For 9 crystals that contain vanadium, PBEsol calculations in the unnamed code determine the volume per atom one crystal at a time until one matches 11.50 Å³ within 0.40 Å³. Below, we list the mean atomic mass that is already known for each candidate.

<table>
<tr><th>candidate</th><th>mean atomic mass (u)</th></tr>
<tr><td>Y2V2AlSb (Amm2)</td><td>71</td></tr>
<tr><td>VPt4 (I4/m)</td><td>166</td></tr>
<tr><td>ScVPb2O6 (P4/mmm)</td><td>61</td></tr>
<tr><td>Na3VTe4 (P-43m)</td><td>79</td></tr>
<tr><td>NbVRuC (P-6m2)</td><td>64</td></tr>
<tr><td>V6AlSn (Pm-3)</td><td>56</td></tr>
<tr><td>LuVCd (I4mm)</td><td>113</td></tr>
<tr><td>VN (P-62m)</td><td>32</td></tr>
<tr><td>VIr3 (I4/mmm)</td><td>157</td></tr>
</table>

The search draws on a trend from earlier results: crystals that contain vanadium with a higher mean atomic mass mostly have a larger volume per atom.

We start with Y2V2AlSb, whose volume per atom comes out as 21.16 Å³. That is too high, so the next candidate has a lower mean atomic mass: VN, at 32 u. It gives 9.03 Å³. The last two results, joined by a straight line, point to a mean atomic mass of about 40 u. Of the candidates left, V6AlSn lies closest with 56 u. It gives 14.07 Å³. The results so far and the search rule suggest that the wanted crystal should have a mean atomic mass between 32 u and 56 u. No untried candidate falls in this range, so the search stops here. Across three runs, the closest value is 9.03 Å³, for VN.